Among 10 crystals of space group P3m1, we looked for one with an elastic constant C12 of 20.4 GPa, allowing 0.9 GPa, and evaluated the candidates one by one with PBE+D3(BJ) in VASP. For each candidate the mean nearest-neighbour distance is already known from earlier calculations:

```
candidate  mean nearest-neighbour distance (Å)
Be2PI                                     2.18
Hf3SeS5                                   2.55
IrAsI                                     2.56
Hf2TeSeS2                                 2.61
NbSnSe2S2                                 2.58
Zr3HfP4I4                                 2.68
As2Te2ICl                                 2.82
Be2SbI                                    2.41
Be2AsI                                    2.25
Mg2IBr3                                   2.72
```

The choice is guided by earlier results for crystals of space group P3m1, in which a larger mean nearest-neighbour distance mostly came with a lower elastic constant C12.

A first calculation for Be2PI yields an elastic constant C12 of 43.4 GPa. The result exceeds the target, so the next choice was Hf3SeS5, with its larger mean nearest-neighbour distance of 2.55 Å. It gives 26.8 GPa. Joining the last two results by a straight line suggests a mean nearest-neighbour distance of roughly 2.69 Å. The closest remaining candidate is Zr3HfP4I4, at 2.68 Å, which yields 21.0 GPa. This is within the tolerance, so the crystal sought has been found after three runs.